This section describes a search among 10 crystals that contain gallium for one whose band gap equals 2.24 eV, within 0.10 eV. Each candidate is calculated individually with HSE06@PBE in GPAW. The atomic positions and cell parameters were fixed at the result of a preceding relaxation with PBE. The known values of mean atomic mass for the candidates are given below.

<table>
<tr><th>candidate</th><th>mean atomic mass (u)</th></tr>
<tr><td>NaGaSi2O6 (C2/c)</td><td>24.5</td></tr>
<tr><td>Al2Ga3SbAs3P (Cm)</td><td>64.1</td></tr>
<tr><td>Al2GaSbN2 (P2_1)</td><td>45.6</td></tr>
<tr><td>YGa2InO6 (R3)</td><td>43.9</td></tr>
<tr><td>Al3GaIn2P3N3 (Cm)</td><td>42.9</td></tr>
<tr><td>Al2GaInN4 (P-42m)</td><td>36.8</td></tr>
<tr><td>GaInCdO4 (Imma)</td><td>51.6</td></tr>
<tr><td>AlGa4As4P (Cm)</td><td>63.7</td></tr>
<tr><td>GaInBi2O6 (P-6m2)</td><td>69.8</td></tr>
<tr><td>Ga4N3F3 (C2)</td><td>37.8</td></tr>
</table>

For crystals that contain gallium, previous results indicate that the band gap is mostly smaller where the mean atomic mass is higher. The next candidate is chosen on this basis.

1. For Al2GaInN4, the first crystal considered, the calculation gives 2.92 eV.
2. As the result is too high, a candidate with a higher mean atomic mass is taken next. For Al3GaIn2P3N3 (42.9 u), the calculation gives 1.58 eV.
3. A straight line through the last two results places the target at a mean atomic mass of about 39.9 u. Of the remaining candidates, Ga4N3F3 comes closest, at 37.8 u, and gives 2.27 eV.

This crystal is therefore the one sought, and the search ends after three runs.